For TiW (Cmmm) we ask which biaxial strain in the (001) plane gives a maximum zone-centre phonon frequency without LO shift of 252.6 cm⁻¹ within 0.7 cm⁻¹. The answer comes from a series of PBEsol calculations carried out in the unnamed plane-wave code. Our choice is restricted to -3, -2, -1 and 0 %, because these are the only settings at which a run can be done.

We begin with 0 %, which gives 239.0 cm⁻¹. With the first run at one end of the range giving too low a value, the search can only continue toward the other end. The next step is -1 %, which yields 243.0 cm⁻¹. A linear estimate from the last two runs puts the target near -3.4 %. We run at -3 %, the closest available setting, and get 252.1 cm⁻¹. Since this lies within the tolerance, we stop here.